## Identification of a crystal with a specified mean nearest-neighbour distance among crystals that contain tin

For 9 crystals that contain tin, the task is to find one whose mean nearest-neighbour distance equals 2.802 Å within 0.050 Å, by calculating the mean nearest-neighbour distance of single candidates in MACE 0.3.16 with MACE-MPA-0. The candidates and their previously known mean atomic masses are as follows.

```
candidate	structure	mean atomic mass (u)
HfSiGeSnO8	Cm	44
Ge4SnSe5	I4/mmm	80
YSn3	Cu3Au type	111
Si3Sn4C9	P3m1	42
Sr3Sn2O7	Cmcm	51
MgSnO3	R32	38
HfSn3Se2S6	Cm	74
Li4Au2SnPb	R3m	93
SrInSn	Pnma	107
```

Among crystals that contain tin, a higher mean atomic mass has mostly been found together with a larger mean nearest-neighbour distance in earlier results, and the search is guided accordingly. SrInSn was calculated first and yielded 3.178 Å. Since the value was above the target, Li4Au2SnPb was tried next, with a lower mean atomic mass of 93 u. The result was 2.813 Å. The result lies within the tolerance, and the crystal is taken as the one that was looked for.